This memo covers a search through 14 crystals that contain caesium for a band gap of 1.2 eV, with a tolerance of 0.2 eV. I run HSE06@PBE calculations in GPAW on one candidate at a time. All structures used here had already been relaxed with PBE.

Known values of the mean atomic mass for all candidates:

```
candidate	mean atomic mass (u)
Cs2PdC2 (P-3m1)	79.25
CsGeI2Br (Fmmm)	107.85
CsRbSn2Br6 (P4/mmm)	93.52
Cs2PtI3Cl3 (R3m)	105.33
Cs2CdPbBr5Cl (P4/mmm)	102.04
Cs5AuSb2 (R-3m)	138.13
CsClO3 (R3m)	43.27
Cs5AgSe3 (P-62m)	112.15
Cs4CdHgTe2 (R-3m)	137.48
Cs4RbI3Br2 (P4/mmm)	115.76
Cs3RbF4 (Cmmm)	70.02
Cs3Na2Cl5 (P4/mmm)	62.20
Cs2SiF6 (Fm-3m)	45.32
Cs3Sb2Br9 (P-3m1)	97.24
```

Earlier results for crystals that contain caesium show that those with a higher mean atomic mass mostly have a smaller band gap. This relation guides the choice among the candidates.

The first calculation, for CsClO3, gives a band gap of 7.0 eV.

That is too high, so the next candidate should have a higher mean atomic mass. I chose Cs5AgSe3, whose mean atomic mass is 112.15 u. It gives 1.7 eV.

From the last two runs, a straight line reaches the target at a mean atomic mass of about 118.65 u. I took Cs4RbI3Br2 (115.76 u), the nearest one left, and got 4.4 eV.

This is against the rule of thumb: Cs4RbI3Br2 lies further from the target than before. Other factors besides mean atomic mass play a part, so I keep searching. Since the result is above the target, I picked a crystal with a higher mean atomic mass: Cs5AuSb2, at 138.13 u. It gives 1.3 eV.

That matches the target of 1.2 eV, and the search ends after four runs.